**Films that contain silver screened for a target ionisation energy**

The task is to find, among 11 films that contain silver, one whose ionisation energy equals 5.089 eV within 0.040 eV. Calculations with PBEsol in the unnamed code are done one candidate at a time. We begin with known results. Earlier calculations provide the mean nearest-neighbour distance of each candidate, as listed below.

| candidate | crystal structure | film | mean nearest-neighbour distance (Å) |
|---|---|---|---|
| In2CuAgS4(100) | I-4 | 8.4 Å | 2.32 |
| KAgSb2S4(100) | C2 | 17.1 Å | 2.51 |
| Ag2GeO3(100) | Pmmn | 6.1 Å | 1.87 |
| Ag2SeO4(001) | Fddd | 6.3 Å | 1.86 |
| ThZrAg2P2O2(100) | – | 8 Å, Zr at the surface | 2.32 |
| Ag2GeTeS2(010) | Imm2 | 17.8 Å | 2.37 |
| CdAg2SiS4(100) | I-42m | 8.3 Å | 2.24 |
| ZnGaAgSe3(010) | Cm | 10.0 Å | 2.41 |
| CuAgI2(11-20) | P3m1 | 4.3 Å | 2.54 |
| Ag2S3(100) | Fdd2 | 15.0 Å | 2.22 |
| AgSbSe(010) | Pnma | 4.3 Å | 2.53 |

Earlier results suggest a rule that holds for films that contain silver. Where the mean nearest-neighbour distance is larger, the ionisation energy is mostly lower. We follow this rule in choosing candidates. The first candidate is Ag2SeO4(001). Its ionisation energy comes out as 6.664 eV. The result lies above the target. We therefore turn to a crystal with a larger mean nearest-neighbour distance: ZnGaAgSe3(010), at 2.41 Å. Its value is 5.524 eV. The value is too high. A larger mean nearest-neighbour distance is called for, so CuAgI2(11-20) comes next (2.54 Å). The result is 5.062 eV. This is the crystal we were looking for.